This search uses PBEsol in VASP to calculate the electronic permittivity of 9 crystals with the Heusler structure, one at a time, until one comes to 3.13 within 0.20.

Here is the minimum direct gap for each candidate, taken from earlier calculations.

| candidate | minimum direct gap (eV) |
|---|---|
| NaLi2As | 1.61 |
| Cs2HgS | 1.87 |
| Cs2HgTe | 1.96 |
| NaLi2P | 2.38 |
| Cs2BrCl | 4.79 |
| Cs2BrF | 4.76 |
| Cs2IBr | 4.13 |
| KLi2Sb | 1.71 |
| Cs2HgSe | 1.87 |

For crystals with the Heusler structure, earlier data suggest the minimum direct gap and the electronic permittivity mostly move in opposite directions: a larger minimum direct gap usually means a lower electronic permittivity. This steers the search.

First up is KLi2Sb, which gives 8.29. Above target. Next is Cs2BrCl, chosen for its larger minimum direct gap (4.79 eV), and it gives 3.07. This crystal fits the target, and the search ends here.